Search for the pressure at which MoS2 (P6_3/mmc) reaches a set band gap

At which pressure does the band gap of MoS2 (P6_3/mmc) come to 1.13 eV, within 0.01 eV? I settle this with HSE06@PBE calculations in GPAW. Before these calculations, I had relaxed the crystal structures with PBE+D3(BJ). I can run the calculations only at the following settings: 0, 1.5, 3 and 4.5 GPa.

Run 1 is at 0 GPa. It gives 1.25 eV.

I began at the extreme setting of the range. That result was above the target, which leaves only the settings on one side. With 1.5 GPa I get 1.13 eV. That meets the target of 1.13 eV within the tolerance, and the search ends after two runs.